Matching a prescribed ionisation energy within films that contain indium

Among 10 films that contain indium, one with an ionisation energy of 5.34 eV within 0.05 eV is sought. Candidates are calculated one after another using PBE in GPAW 26.7.0.

The table below lists the band gap of each candidate, taken from earlier calculations.

```
candidate         crystal structure    film  band gap (eV)
GaInBiI(10-10)               P6_3mc   4.4 Å            0.5
GaInS3(010)                      Cm   5.7 Å            1.3
InTe(101)                    I4/mcm  11.1 Å            0.5
InCuTe2(010)                   C2/m   4.1 Å            1.5
InSb(11-20)                wurtzite  11.7 Å            0.7
AlInS3(10-10)                   R-3   5.5 Å            1.7
SrIn2As2(11-20)            P6_3/mmc   4.3 Å            0.6
In3SbP2(11-20)                 P3m1   4.4 Å            1.6
AlInP2(11-20)                   R3m  12.1 Å            1.3
AlGaInAs3(11-20)               P3m1   6.3 Å            0.5
```

Among films that contain indium, a larger band gap has in earlier results mostly gone together with a higher ionisation energy, and the selection follows this relation.

1. The initial calculation, for GaInBiI(10-10), yields 5.00 eV.
2. As the result falls short of the target, the next candidate has a larger band gap. This is InSb(11-20), at 0.7 eV, which gives 4.69 eV.
3. With InSb(11-20), the result moves away from the target, which shows that the band gap is not all that counts. The search is continued. Since the result is too low, AlInP2(11-20) is chosen next for its larger band gap (1.3 eV). Its calculation yields 5.35 eV.

The result matches the target of 5.34 eV within the tolerance, so this is the crystal that was looked for.